At which strain along [111] under uniaxial stress does the mean nearest-neighbour distance of Li3Bi (Fm-3m) come to 2.7753 Å, within 0.0030 Å? Calculations with PBE+D3(BJ) in SIESTA give the answer. Keep in mind that runs exist for -2.25, -1.5, -0.75 and 0 % only.

The search begins with a run at 0 %. The result is 2.8411 Å. At this point the result is too high. It is known that stretching a crystal usually moves its atoms apart. The search therefore continues with −0.75 %, and the value becomes 2.8194 Å. A linear estimate from the last two runs puts the target near −2.27 %. We use the closest available setting, −2.25 %, and get 2.7764 Å. This is within tolerance: 2.7764 Å at −2.25 %. The search took three runs.